The task is to pick, from 13 crystals that contain potassium, the one whose minimum direct gap is 2.19 eV within 0.20 eV. We work through the candidates one by one, using revTPSS in VASP 6.6.1. Before these calculations, the crystal structures had been relaxed with a different method, PBEsol. For every candidate, the mean atomic mass is already known. The table lists it.

| candidate | mean atomic mass (u) |
|---|---|
| KLiBi2O6 (R32) | 56.00 |
| KBe2BO3F2 (R32) | 17.10 |
| KNaNb2O6 (R3) | 34.39 |
| K2TaNbO6 (P4/mmm) | 44.80 |
| KMgAs (P6_3mc) | 46.11 |
| KTaO3 (R-3) | 53.61 |
| KCSN (Pbcm) | 24.29 |
| KPd2O3 (R-3m) | 49.99 |
| KBe2BO3F2 (R-3c) | 17.10 |
| KLaHf2O6 (Amm2) | 63.10 |
| KSbF6 (P4_2/mcm) | 34.36 |
| K2NaBiF6 (P4/mmm) | 42.42 |
| CsKSe (half-Heusler) | 83.66 |

Earlier results for crystals that contain potassium show that those with a higher mean atomic mass mostly have a smaller minimum direct gap. We can use this to guide our choice.

Starting with KPd2O3, we get a minimum direct gap of 0.73 eV.

To bring the value up toward the target, we try KNaNb2O6, with a lower mean atomic mass of 34.39 u. The result is 2.31 eV.

This lies within the tolerance, so the search ends with this crystal.